The minimum direct gap of AlGaBN3 (P3m1) should come to 4.44 eV, give or take 0.01 eV. We vary the pressure and compute the minimum direct gap with mBJ in VASP. Before the calculations, the structures were relaxed with PBEsol. Calculations exist for 0, 2.5, 5, 7.5 and 10 GPa and for no other settings.

We start at 0 GPa. The result is 4.20 eV. The first run used an end setting and gave a value that was too low. Only settings on one side remain. The next is 5 GPa, which gives 4.33 eV. The linear estimate is about 9.2 GPa. We use 10 GPa, the nearest setting, and obtain 4.44 eV. The result meets the tolerance. We stop here.